The volume per atom of PbS (rock salt) should come to 26.75 Å³, within 0.01 Å³. Calculations in the unnamed code with r2SCAN show at which strain along [110] under uniaxial stress this happens. Runs are possible only at -0.5, 0, +0.5 and +1 %.

We start at 0 % and get 26.66 Å³. Because stretching a crystal usually gives it more volume, a value that is too low calls for a step toward +0.5 %. That run yields 26.70 Å³. The last two runs, joined by a straight line, point to about +1.13 %. The next run, at +1 %, the nearest available setting, gives 26.75 Å³. That is within the tolerance. The search ends after three runs.